At which share of S replaced by Se does the band gap of CuInS2 (P-4m2) equal 0.36 eV, within 0.02 eV? The question is answered by r2SCAN calculations in VASP 6.6.1. Results may be obtained at 0, 12.5, 62.5 and 100 %, but not at intermediate or other settings.

At 12.5 %, the first run yields 0.29 eV. This value is too low, and a single run does not show which way to go. A second run is therefore made at 62.5 %, giving 0.18 eV.

The change moved away from the target. A run on the opposite side, at 0 %, gives 0.35 eV. This result lies within the tolerance, and the search ended.